My question here is simple: what share of Zr replaced by Ti brings the volume per atom of ZrHfCN (P3m1) to 11.64 Å³, give or take 0.06 Å³? To find out, I ran PET-OMAD-S calculations in UPET. I could only run the calculations at 0, 33.3, 66.7 and 100 %, so the answer has to come from those settings.

I started at 100 % and got 10.77 Å³.

Because I had started at an extreme setting and fallen short, there was only one direction left to go. I moved to 33.3 % and obtained 11.65 Å³.

This falls within the tolerance, and I stopped there.

By interpolation between the runs, 11.64 Å³ itself lies at about 34.1 %.